**A crystal with a target minimum direct gap among crystals of three elements**

Which of 13 crystals of three elements has a minimum direct gap of 4.5 eV, within 0.1 eV? I worked through them one at a time with LDA calculations in SIESTA 5.4.2. For the structures I used r2SCAN relaxations done in advance, with a different method from the one used here. These are the candidates and their mean atomic mass, which I already had.

\begin{tabular}{lrr}
\hline
candidate & structure & mean atomic mass (u) \\
\hline
BaTiO3 & cubic perovskite & 46.6 \\
AlBN2 & Pca2\_1 & 16.5 \\
HfSi3C4 & Amm2 & 38.8 \\
SnSiO4 & C222\_1 & 35.1 \\
Ge3SnTe4 & Cm & 105.9 \\
InAlN2 & Pna2\_1 & 42.5 \\
Ta2Zn4O9 & P-3c1 & 51.2 \\
Ga6AsP5 & P3m1 & 54.0 \\
Na2SeO4 & Cmcm & 27.0 \\
ZnAl2O4 & spinel & 26.2 \\
SrSnO3 & I4/mcm & 50.9 \\
In4AsP3 & P-43m & 78.4 \\
Ba2PbO4 & Pbam & 78.0 \\
\hline
\end{tabular}

Among crystals of three elements, a higher mean atomic mass has mostly gone with a smaller minimum direct gap in earlier results. I relied on that when picking candidates.

I began with Na2SeO4. Its minimum direct gap comes out at 3.4 eV. That is too low. The next candidate has a lower mean atomic mass. It is AlBN2, at 16.5 u, and it gives 4.5 eV. So this crystal is the answer, after two runs.